# Setting the mean nearest-neighbour distance of ZnCuSe2 (R3m) by adjusting the biaxial strain in the (0001) plane

Using r2SCAN as run in GPAW 26.7.0, calculations are performed for ZnCuSe2 (R3m) at several values of the biaxial strain in the (0001) plane until its mean nearest-neighbour distance lies within 0.0020 Å of 2.3882 Å. It should be kept in mind that the runs are restricted to the settings -2, -1, 0, +1 and +2 %.

The search begins at −2 %, where the result is 2.3801 Å. Stretching a crystal usually moves its atoms apart, as is known from physics. With the current value too low, this fixes the side on which the next setting lies, and −1 % was therefore run. Its result was 2.3888 Å. This is within the tolerance, and the search ends here after two runs.